The question here is which of 10 crystals that contain zinc has a Debye temperature of 277.3 K, within 5.0 K. The Debye temperature is calculated with Stillinger-Weber in LAMMPS, one candidate at a time. For each candidate the volume per atom is already known from earlier calculations. These values are collected below.

```
candidate   structure  volume per atom (Å³)
ZnCd3Se4           Cm                26.383
ZnHg5Te6         P31m                32.760
Zn3CdSe3S         R3m                23.240
Zn6Se5S          P3m1                22.299
ZnCdHg2Te4      I-42m                32.366
ZnCdHg4Se6         Cm                27.110
Zn4Te3S            Cc                26.111
Zn3CdTe3Se        R3m                28.218
Zn2CdHgS4          P1                22.256
Zn3Hg2SeS4        R3m                22.426
```

For crystals that contain zinc, a larger volume per atom mostly goes with a lower Debye temperature, as earlier results show. We use this to choose among the candidates. A first calculation for ZnCdHg2Te4 yields a Debye temperature of 164.2 K. The result is too low. Following the rule of thumb, we pick Zn3Hg2SeS4, which has a smaller volume per atom of 22.426 Å³, and obtain 264.4 K. Being below the target, this points to a smaller volume per atom, so we try Zn2CdHgS4 at 22.256 Å³. It yields 275.5 K. This is the crystal we wanted, and the search ended after three runs.